Calculations with r2SCAN+D3(BJ) in GPAW 26.7.0 are used to find which of 11 sheets that contain tungsten has an ionisation energy of 5.46 eV to within 0.05 eV, treating one candidate at a time. The band gap of each candidate is known from earlier calculations and is listed below.

| candidate | form | band gap (eV) |
|---|---|---|
| WMoS4 | single layer | 1.8 |
| WMo2Se6 | single layer | 1.6 |
| W2Se3S | single layer | 1.7 |
| WTeSe | 4 layers | 0.8 |
| WMoSe2S2 | 3 layers | 1.1 |
| WMoTe2S2 | 3 layers | 1.1 |
| WMoTeSe3 | 2 layers | 1.1 |
| WSe2 | 2 layers | 1.5 |
| WS3 | 2 layers | 1.2 |
| WSeS | single layer | 1.8 |
| W2MoSe2S4 | single layer | 1.8 |

In earlier results for sheets that contain tungsten, the ionisation energies and band gaps mostly rise together: a larger band gap goes with a higher ionisation energy. The search draws on this.

The first crystal taken up is W2MoSe2S4, and its ionisation energy is found to be 5.78 eV. Because the result lies above the target, the choice falls on a crystal with a smaller band gap, namely WMo2Se6 (1.6 eV). The calculated value is 5.48 eV. With this result inside the tolerance, the search identifies this crystal as the one sought.